Calculations with HSE03 in VASP 6.6.1 are used to find the biaxial strain in its plane at which the band gap of Sb6Te8S (single layer) equals 0.76 eV to within 0.01 eV. All structures were first relaxed with PBEsol and then used as input. Calculations are restricted to the settings 0, +0.8, +1.6 and +2.4 %.

The first run, at 0 %, gives 0.82 eV.

Setting +1.6 % was chosen next. The first run, at the end of the available range, had given a value above the target, which leaves only settings on one side. The run with +1.6 % gives 0.70 eV.

A straight line through the two latest points meets the target near +0.80 %, so +0.8 % is chosen. Result: 0.76 eV.

That meets the target of 0.76 eV within the set tolerance, so no further runs are needed.